Calculations with PBE in VASP are used to track down the pressure at which the mean nearest-neighbour distance of ZrRu (CsCl type) comes to 2.811 Å, allowing a margin of 0.002 Å. Because runs can only be performed at 0, 2, 4, 6 and 8 GPa, the question comes down to choosing among these settings.

Starting at 0 GPa, the calculation returns 2.831 Å.

It is known that pressure usually brings the atoms closer together. Since the value found so far is too high, the search shifts accordingly to 4 GPa, where the result is 2.811 Å. This is within the tolerance of the target value, so no further runs are needed.